### Density of crystals of space group Pmc2_1: selection of a candidate

Which of 12 crystals of space group Pmc2_1 has a density of 4.54 g/cm³, within 0.08 g/cm³? Candidates are calculated one at a time with GFN1-xTB in tblite 0.8.0.

Each candidate is listed below with its known mean atomic mass.

```json
[
  {"candidate": "In2AsP", "mean atomic mass (u)": 83.88},
  {"candidate": "AlGaAsP", "mean atomic mass (u)": 50.65},
  {"candidate": "GaAlP2", "mean atomic mass (u)": 39.66},
  {"candidate": "B2PN", "mean atomic mass (u)": 16.65},
  {"candidate": "W2SeS3", "mean atomic mass (u)": 90.47},
  {"candidate": "Ga2AsP", "mean atomic mass (u)": 61.34},
  {"candidate": "AlInP2", "mean atomic mass (u)": 50.94},
  {"candidate": "Cu2IBr", "mean atomic mass (u)": 83.47},
  {"candidate": "Al2AsP", "mean atomic mass (u)": 39.96},
  {"candidate": "Cu2ICl", "mean atomic mass (u)": 72.36},
  {"candidate": "SiGe", "mean atomic mass (u)": 50.36},
  {"candidate": "GaAlAs2", "mean atomic mass (u)": 61.64}
]
```

Earlier results for crystals of space group Pmc2_1 show that those with a higher mean atomic mass mostly have a higher density. This was used to guide the choice.

B2PN is calculated first. Its density is 3.14 g/cm³.

Because the result is too low, GaAlP2 is calculated next, as its mean atomic mass of 39.66 u is higher. It gives 3.00 g/cm³.

The result for GaAlP2 moved away from the target, against the rule of thumb. The mean atomic mass therefore does not determine the result alone. Since the value is too low, the next candidate should have a higher mean atomic mass. Ga2AsP (61.34 u) is chosen and gives 4.39 g/cm³.

A straight line through the last two results puts the target at a mean atomic mass of about 63.68 u. Of the candidates left, GaAlAs2 comes nearest, with 61.64 u, and it gives 4.49 g/cm³.

The search ends here, as this crystal fits the target. In total, four runs were made.